# Finding a target band gap among crystals of space group P2_1/c

Calculations with HSE06 in VASP 6.6.1 are used to identify which of 9 crystals of space group P2_1/c has a band gap of 3.08 eV, to within 0.10 eV. They are done one candidate at a time. The calculations use structures that had previously been relaxed with PBE. The following table gives the known mean atomic mass of every candidate.

```
candidate  mean atomic mass (u)
K3GaSe3                    60.6
Na3ScCl6                   32.7
La2MgTiO6                  44.6
ZrHfO4                     55.6
Y2TiNiO6                   38.0
CsBi                      170.9
ZrTiO4                     33.8
HfO2                       70.2
BaPSe3                     81.0
```

Among crystals of space group P2_1/c, a higher mean atomic mass has mostly been found together with a smaller band gap in earlier results. The search makes use of this.

We begin with La2MgTiO6, which gives 4.83 eV. The value is above the target, which points to a higher mean atomic mass. Accordingly, BaPSe3 (mean atomic mass 81.0 u) is calculated and gives 3.10 eV. Since this is within the tolerance, this crystal is the one that was looked for.